In this exercise we ask at which pressure the mean nearest-neighbour distance of Os (hcp) reaches 2.658 Å, within 0.001 Å. We answer it with PBEsol calculations in GPAW. Keep in mind that results can be obtained for 0, 2, 4 and 6 GPa only, so those are the settings we can check.

At 6 GPa, the first calculation gives 2.655 Å. So far the result is too low. Here it helps that pressure usually brings the atoms closer together. Following that, we move to 2 GPa, which gives 2.662 Å.

From the last two results, a straight line suggests about 4.3 GPa. So we try 4 GPa, the nearest available setting. The result is 2.658 Å. This is within the tolerance, so the search ends here.